At what share of Ga replaced by Sc is the lattice parameter a of ZnGa2O4 (spinel) equal to 8.79 Å, within 0.02 Å? PBE calculations in Quantum ESPRESSO give the answer. The search is limited to 0, 25, 50, 75 and 100 %, as runs at other settings are not possible.

The search starts at 75 %, with a result of 8.72 Å.

That is too low, and one run does not show which way to go. A second run at 100 % gives 8.80 Å. The result lies within the tolerance, so no further run is needed.